**Selection among crystals that contain phosphorus by minimum direct gap**

A crystal with a minimum direct gap of 1.19 eV within 0.06 eV is sought among 8 crystals that contain phosphorus. The calculations, performed one candidate at a time, employ LDA in VASP. The following table gives the known mean atomic mass for all candidates.

| candidate | mean atomic mass (u) |
|---|---|
| Al4Sb2AsP (I-4) | 57.2 |
| Al2Ga2As3P (R3m) | 56.1 |
| Ga7AsP6 (R3m) | 53.5 |
| Al7AsP6 (R3m) | 32.1 |
| Al3Ga3As5P (P3m1) | 58.0 |
| In7AsP6 (R3m) | 76.0 |
| Al2InP3 (P3m1) | 43.6 |
| Ga4Sb2PN (I-4) | 70.9 |

Earlier results for crystals that contain phosphorus show that those with a higher mean atomic mass mostly have a smaller minimum direct gap. This tendency guides the choice of candidates.

1. For the first candidate, Al2InP3, the calculation yields 1.89 eV.
2. This result is too high, so a crystal with a higher mean atomic mass is chosen next: Al3Ga3As5P, with a mean atomic mass of 58.0 u. It gives 1.03 eV.
3. Drawing a straight line through the last two points, the target corresponds to a mean atomic mass near 55.3 u. Of those left, Al2Ga2As3P is closest at 56.1 u, and its result is 1.16 eV.

Al2Ga2As3P meets the target with 1.16 eV, after three runs.